To find which of 11 crystals that contain aluminium has a Young's modulus of 397 GPa within 10 GPa, we run PBEsol calculations in VASP, one candidate at a time. The formation energy of every candidate is already known from earlier calculations. The table below collects these values.

```json
[
  {"candidate": "Al3Sb2As (I-4m2)", "formation energy (eV/atom)": -0.1900},
  {"candidate": "Al3Sb2As (Cmcm)", "formation energy (eV/atom)": -0.0712},
  {"candidate": "AlCd2AgTe4 (I-42m)", "formation energy (eV/atom)": -0.3358},
  {"candidate": "AlNO4 (P3_221)", "formation energy (eV/atom)": -1.1174},
  {"candidate": "YSc2AlN4 (Pmmm)", "formation energy (eV/atom)": -1.7305},
  {"candidate": "AlIn3N4 (Pm)", "formation energy (eV/atom)": -0.3518},
  {"candidate": "AlIn3Sb2As2 (C2)", "formation energy (eV/atom)": -0.1578},
  {"candidate": "AlGaIn4As2P4 (C222)", "formation energy (eV/atom)": -0.2646},
  {"candidate": "AlPSe4 (I-4)", "formation energy (eV/atom)": -0.3528},
  {"candidate": "Al4AsP3 (Pm)", "formation energy (eV/atom)": -0.5358},
  {"candidate": "Sc3AlN4 (Pmmm)", "formation energy (eV/atom)": -1.8305}
]
```

The choice is guided by earlier results for crystals that contain aluminium: those whose formation energy is higher mostly have a Young's modulus that is lower. The search opens with AlPSe4, and its Young's modulus is 34 GPa. That is too low, so we turn to a crystal with a lower formation energy: Sc3AlN4, whose formation energy is -1.8305 eV/atom. It gives 393 GPa. That makes it the crystal the search was after, and it ends after two runs.